**On the biaxial strain in the (001) plane required for a given minimum direct gap of Ga4As3P (I-42m)**

Which biaxial strain in the (001) plane brings the minimum direct gap of Ga4As3P (I-42m) to 0.646 eV, within 0.009 eV? Calculations with PBE+SOC in GPAW can answer this. These values refer to structures relaxed beforehand with PBE. Runs are possible at -4.5, -3, -1.5 and 0 % and at no other settings.

At 0 %, the calculation gives 0.461 eV. Since the starting point was an extreme setting and the result was too low, the search can only move in one direction. The next candidate is -1.5 %, and it yields 0.536 eV.

Drawing a straight line through the two most recent points puts the target near -3.7 %, so the next run is at -3 %, the closest setting available, and it yields 0.600 eV. A straight line through the last two runs reaches the target at about -4.1 %. The nearest available setting is -4.5 %, which gave 0.648 eV. With the result inside the tolerance, the search stops at this point.